Which of the crystals that contain titanium has the wanted density of states near the Fermi level

Candidates: 12 crystals that contain titanium. Wanted: a density of states near the Fermi level of 1.34 states/eV per atom, tolerance 0.03 states/eV per atom. The density of states near the Fermi level is computed candidate by candidate with BEEF-vdW in VASP.

Table of mean nearest-neighbour distances, one per candidate, from earlier calculations:

| candidate | mean nearest-neighbour distance (Å) |
|---|---|
| TiPd (Pmma) | 2.7508 |
| TiNi3 (Cu3Au type) | 2.5620 |
| TiWSi2Ge2 (F222) | 2.5543 |
| TiTa3Si2 (Fmm2) | 2.5963 |
| Ti3Co4 (I4/mmm) | 2.5422 |
| Ti2FeCoSb2 (R3m) | 2.5611 |
| TiMo2Si6 (C222) | 2.5253 |
| TiIr3 (Cu3Au type) | 2.7460 |
| Ti3Pd2 (I4/mmm) | 2.6879 |
| Ti3Cu4 (I4/mmm) | 2.6134 |
| Ti3N (P6_322) | 2.0767 |
| Ti3Pd5 (P4/mmm) | 2.6932 |

Known trend for crystals that contain titanium: mean nearest-neighbour distance and density of states near the Fermi level mostly rise together. The choice of candidates follows this.

Starting candidate: Ti2FeCoSb2, with 0.88 states/eV per atom. The result is below the target. TiPd has a larger mean nearest-neighbour distance (2.7508 Å) and is tried next. It gives 1.32 states/eV per atom. This crystal fits. The search is complete after two runs.